# Screening crystals of four elements for a target longitudinal speed of sound

Among 13 crystals of four elements, we look for one whose longitudinal speed of sound equals 4.7 km/s, within 0.1 km/s, calculating one candidate after another with PET-OMat-S+D3(BJ) in UPET.

For all candidates, the mean atomic mass is available beforehand, as listed below.

```
candidate     structure  mean atomic mass (u)
Y3Sc2InN6          P2/m                    46
ZnCd3Se3S          Amm2                    84
ScGaInN3           P2_1                    45
Y6ScGaN8           C2/m                    48
Ga4InAs4P           I-4                    72
ScInB2S6            R-3                    37
Ga5SbAsP3            P1                    64
Mg3TeSeS           P3m1                    52
Zn4Te2SeS            Pm                    78
ZrTiCo2Sb2        P-4m2                    83
Sc3GaIn2N6           C2                    43
Cd5HgSeS5            Cm                    83
Cs4SnPb3Br12      Im-3m                   112
```

For crystals of four elements, earlier results indicate that the mean atomic mass and the longitudinal speed of sound mostly move in opposite directions. The search therefore picks candidates by their mean atomic mass.

1. First, we calculate Cs4SnPb3Br12 and obtain 2.7 km/s.
2. Too low, so we turn to Cd5HgSeS5, whose mean atomic mass of 83 u is lower. It gives 3.8 km/s.
3. A linear estimate from the last two results points to a mean atomic mass near 59 u. The closest remaining candidate is Ga5SbAsP3, at 64 u, and it yields 5.2 km/s.
4. The last two results suggest, by a linear estimate, a mean atomic mass of about 71 u, so the next candidate is Ga4InAs4P (72 u). Its result is 4.7 km/s.

That identifies the crystal in question, which ends the search after four runs.